Using rigid-ion Morse in LAMMPS 22 Jul 2025, we calculate the mean nearest-neighbour distance of candidates from a set of 14 crystals of three elements, one at a time, until one lies within 0.0200 Å of 2.1486 Å.

Before starting, here is the mean atomic mass of every candidate, taken as known.

| candidate | structure | mean atomic mass (u) |
|---|---|---|
| Ba2ZnO3 | C2/c | 64.7 |
| Zr3TiO8 | P4/mmm | 37.5 |
| ZnNiO2 | Cm | 39.0 |
| TiSi2O6 | C2 | 22.2 |
| Ca4ZnO5 | I4/mmm | 30.6 |
| TiSiO4 | Pmn2_1 | 23.3 |
| MgZnO2 | R3m | 30.4 |
| ScAl3O6 | R-3 | 22.2 |
| BaZnO2 | P3_121 | 58.7 |
| Ba2SiO4 | Pnma | 52.4 |
| MgSnO3 | Pnma | 38.2 |
| Mg2GeO4 | P-3m1 | 26.5 |
| Li6ZnO4 | P4_2/nmc | 15.5 |
| Zn5CoO6 | P3m1 | 40.2 |

For crystals of three elements, earlier results suggest that the mean atomic mass and the mean nearest-neighbour distance rise together: a higher mean atomic mass mostly means a larger mean nearest-neighbour distance. The choice of candidate follows this rule.

For TiSi2O6, the first crystal we try, the result is 1.6168 Å. To bring the result up, we choose Ba2ZnO3, whose mean atomic mass of 64.7 u is higher. Its result is 2.2017 Å. Fitting a straight line to the last two results gives a mean atomic mass of about 60.8 u. The best match left is BaZnO2 (58.7 u), which comes out at 2.1368 Å. This is the crystal we were looking for, so the search stops here.